## Adjusting biaxial strain in the (0001) plane to set the mean nearest-neighbour distance of Al3AsP2 (P-3m1)

For Al3AsP2 (P-3m1), the biaxial strain in the (0001) plane giving a mean nearest-neighbour distance of 2.570 Å, within 0.002 Å, was sought. The runs used MACE-MPA-0 in MACE 0.3.16. Runs were available for 0, +1, +2 and +3 %, and only for these.

A first run was made at 0 %. It gave 2.541 Å. The value so far was too low. Because stretching a crystal usually moves its atoms apart, the next run used +2 %, which gave 2.561 Å.

A linear estimate from the last two runs put the target at about +2.9 %. The run was made at +3 %, the closest setting available, and gave 2.571 Å. The search ended here, since the result was within the tolerance.